### Biaxial strain in the (001) plane as a handle on the density of states near the Fermi level of CoCuAg2 (Pmm2)

Using PBEsol in VASP, we vary the biaxial strain in the (001) plane for CoCuAg2 (Pmm2) until its density of states near the Fermi level comes to 0.888 states/eV per atom, within 0.007 states/eV per atom. Runs are possible only at the following settings: -3, -1.5, 0, +1.5 and +3 %.

The search begins with a run at 0 %, which gives 0.952 states/eV per atom. This is too high, and one run does not tell us which way to go. A second run at −1.5 % gives 0.919 states/eV per atom.

A linear estimate from the last two runs puts the target near −2.9 %. We run at −3 %, the closest setting available, and get 0.890 states/eV per atom. That is within the tolerance, which ends the search after three runs.